Target: a mean nearest-neighbour distance of 3.089 Å for Bi (R-3m), with a tolerance of 0.001 Å. The setting to vary is the shear strain between [0001] and [11-20], and the calculations use PBE in VASP. The settings available for the runs are 0, +1.5, +3 and +4.5 %, and no others.

At +4.5 %, the first result is 3.083 Å. The value from the first run, made at the extreme setting, is too low. With only one direction left, we take +1.5 % next. The result is 3.099 Å. A straight line through the last two runs reaches the target at about +3.4 %. The nearest available setting is +3 %, which gives 3.090 Å. That result is close enough to the target of 3.089 Å, and we stop after three runs.